For TiS (NiAs type), which biaxial strain in the (10-10) plane gives a maximum zone-centre phonon frequency without LO shift of 369.2 cm⁻¹ within 1.0 cm⁻¹? Calculations with r2SCAN in VASP 6.6.1 answer this. Runs are possible at -2.4, -1.6, -0.8 and 0 % only.

The first run is at -1.6 %. It gives 360.6 cm⁻¹. The result falls short. A second setting is needed to see the slope. At -2.4 % we get 368.6 cm⁻¹. The result is close enough to 369.2 cm⁻¹. The search ends here, after two runs.